This entry follows a search through 12 films that contain phosphorus for an ionisation energy of 5.605 eV, within 0.030 eV. Each candidate is calculated in turn with PBE, using VASP.

The band gap of every candidate is already known from earlier calculations:

| candidate | crystal structure | film | band gap (eV) |
|---|---|---|---|
| B2SbP(11-20) | P3m1 | 6.9 Å | 0.506 |
| GaP(110) | zinc blende | 3.9 Å | 1.902 |
| AlInP2(11-20) | R3m | 8.1 Å | 1.518 |
| Al5AsP4(100) | I-4 | 17.6 Å | 0.579 |
| Al3Ga3Sb3As2P(10-10) | P31m | 6.3 Å | 0.408 |
| Al2GaP3(11-20) | P3m1 | 3.9 Å | 2.144 |
| B6As2PN3(10-10) | P31m | 13.4 Å | 0.276 |
| Al2Ga3As4P(11-20) | R3m | 4.0 Å | 1.794 |
| GaBP2(11-20) | P3m1 | 8.8 Å | 0.635 |
| Al6Sb2AsP3(100) | C2 | 6.1 Å | 0.433 |
| AlGa2P3(11-20) | P3m1 | 5.8 Å | 0.537 |
| Al2GaAsP2(11-20) | P3m1 | 5.9 Å | 0.458 |

Since earlier results for films that contain phosphorus show a larger band gap mostly going with a higher ionisation energy, the search follows that pattern when choosing candidates.

The first candidate is Al2GaP3(11-20), with an ionisation energy of 5.892 eV.

Since that is too high, we pick Al2Ga3As4P(11-20), whose band gap is smaller at 1.794 eV. Its result is 5.454 eV.

The last two results, joined by a straight line, point to a band gap near 1.915 eV. Of the remaining crystals, GaP(110) fits best (1.902 eV). Its result is 5.598 eV.

This crystal is the one we were after, and the search ends.